To find where the band gap of Mg3Al2O6 (R3m) equals 3.469 eV within 0.008 eV, we vary the biaxial strain in the (0001) plane and calculate each setting with PBEsol in Quantum ESPRESSO 7.5. We compute this quantity only at -1.6, -0.8, 0, +0.8 and +1.6 %.

The first run, at 0 %, gives 3.598 eV. A second run at -0.8 % gives 3.626 eV. It is needed because the first value is too high and one run does not show which way to move. This moves away from the target. Turning to the other side, we run at +0.8 % and obtain 3.544 eV. From a linear estimate, the target lies at about +2.26 %. The nearest setting we can use is +1.6 %, and it yields 3.473 eV. The result meets the tolerance, and no further runs are needed.